**The minimum direct gap of GeTe (single layer) as a function of biaxial strain in its plane**

For GeTe (single layer) I wanted the biaxial strain in its plane at which the minimum direct gap reaches 0.87 eV, within 0.02 eV. I searched for it with PBE calculations in FLEUR MaX-R8.1. The structures used here had already been relaxed with PBEsol. Runs can be done at -1.5, 0, +1.5 and +3 % and at no other setting.

At 0 %, the first run gave 0.78 eV. The result lies below the target, but one run says nothing about the direction, so I added a run at +3 %. That gave 0.96 eV. The last two runs put the target at about +1.5 % on a straight line. At +1.5 %, the nearest available setting, I got 0.87 eV. Since this lies within the tolerance, no further runs were needed. The search took three runs in total.